Among 11 crystals of space group Pm-3m, one with a maximum zone-centre phonon frequency without LO shift of 123 cm⁻¹, within 30 cm⁻¹, is sought. Each candidate gets its own PET-OMAD-S calculation in UPET 0.3.1. Known mean nearest-neighbour distance of the candidates, taken from earlier calculations:

| candidate | mean nearest-neighbour distance (Å) |
|---|---|
| Sc3AlC | 2.419 |
| SrB6 | 1.890 |
| Ti3InN | 2.246 |
| Ba3BiN | 2.968 |
| HfV3C4 | 2.133 |
| ScRh3B | 2.202 |
| Sc3SnB | 2.491 |
| MgNi3C | 2.042 |
| LaB6 | 1.862 |
| Nb3MoN4 | 2.180 |
| Sc3GaO | 2.328 |

For crystals of space group Pm-3m, earlier calculations found a lower maximum zone-centre phonon frequency without LO shift mostly where the mean nearest-neighbour distance is larger. The next candidate is picked on that basis.

A first calculation for Sc3AlC gives 450 cm⁻¹.

Since the value is too high, Ba3BiN is tried next for its larger mean nearest-neighbour distance of 2.968 Å. It gives 106 cm⁻¹.

That matches the target of 123 cm⁻¹ within the tolerance. Search done after two runs.